# Setting the band gap of NaLaZr2O6 (P4/mmm) by pressure

The band gap of NaLaZr2O6 (P4/mmm) depends on the pressure. Target: 3.234 eV, tolerance 0.004 eV. Each run is a BLYP calculation in SIESTA 5.4.2. The input structures had already been relaxed using PBE. Results can be obtained only for 0, 2, 4 and 6 GPa.

Run 1 at 0 GPa gives 3.150 eV.
The first run used a setting at the end of the range. Its result was too low. Only settings on one side remain. The next run uses 2 GPa. It gives 3.180 eV.
A straight line through the last two runs reaches the target at about 5.6 GPa. The nearest available setting is 6 GPa. It gives 3.233 eV.
This falls within the tolerance, and the search is done.

Table of all runs, in the order performed:

```
pressure (GPa)  band gap (eV)
0                       3.150
2                       3.180
6                       3.233
```